Which share of Re replaced by Fe gives TiRe (CsCl type) the transverse speed of sound we want?

At which share of Re replaced by Fe does the transverse speed of sound of TiRe (CsCl type) reach 3.8 km/s, to within 0.1 km/s? Calculations with PBEsol in VASP can answer that. Runs are possible at 0, 25, 50, 75 and 100 %, and at no other settings.

At 25 %, the starting point, the result is 2.9 km/s. The value is below the target. With a single point the direction is unclear, so the next run is at 75 %, giving 3.5 km/s. A linear estimate puts the target at about 100 %. With 100 % as the closest available setting, the calculation returns 3.8 km/s. Close enough: the search is complete.